A search over strain along [11-20] under uniaxial stress for a chosen volume per atom of MgTe (P6_3mc)

For MgTe (P6_3mc), the question was at which strain along [11-20] under uniaxial stress its volume per atom would equal 34.568 Å³, to within 0.020 Å³. Runs with PET-OMat-S in UPET were made to answer it. Runs could be performed only at 0, +1, +2 and +3 %.

The first run, at 0 %, gave 34.524 Å³.

The result up to this point had been too low. As stretching a crystal usually gives it more volume, +1 % lay on the side that should correct this, and it gave 34.627 Å³. The target of 34.568 Å³ lay between the results for 0 % and +1 %, which were neighbouring settings, but neither result was within the tolerance. The closer of the two was 0 %, with 34.524 Å³. A straight line between the two results reached the target at about +0.4 %.